### Crystals that contain manganese: selection by net spin moment per atom

Goal: a net spin moment per atom of 1.398 μB, within 0.040 μB, among 9 crystals that contain manganese. Method PBE, program unnamed, one crystal per run.

Earlier calculations give the following density of states at the Fermi level for the candidates.

| candidate | structure | DOS at the Fermi level (states/eV per atom) |
|---|---|---|
| Mn2NiSn | Ama2 | 0.80 |
| Mn2Fe2Ni | Fmm2 | 1.20 |
| Mn2AlGa | Pmmm | 0.51 |
| Ba2MnSnO6 | P4/mmm | 0.15 |
| Mn6GaAuC2 | P4/mmm | 0.62 |
| Mn3Co3SbAsP | P-6 | 0.56 |
| Ba2TiMnO6 | P4/mmm | 0.09 |
| Ba2ZrMnO6 | P4/mmm | 0.12 |
| BaMnPbAs | Imm2 | 0.53 |

Previous results for crystals that contain manganese: higher density of states at the Fermi level, mostly larger net spin moment per atom. Used to order the candidates.

1. First candidate: Mn2NiSn. Net spin moment per atom: 1.186 μB.
2. To bring the result up, Mn2Fe2Ni is calculated next, with a higher density of states at the Fermi level of 1.20 states/eV per atom. It gives 1.409 μB.

Mn2Fe2Ni reaches 1.409 μB, which meets the target. Two runs in total.